For HfCo2Si2 (I4/mmm), we look for the pressure that gives an elastic constant C12 of 140.92 GPa (within 1.00 GPa). Calculations with PBEsol in VASP will tell us. Keep in mind that we cannot pick any setting we like. Runs exist for 0, 2, 4 and 6 GPa and nothing else.

Run one, at 4 GPa, gives 157.73 GPa. That is too high. One run does not tell us which way to go. So we make a second run, at 6 GPa. It gives 165.91 GPa. A linear estimate gives about -0.1 GPa. We pick 0 GPa, the closest available setting. The run gives 140.95 GPa. That meets the tolerance. No further runs are needed.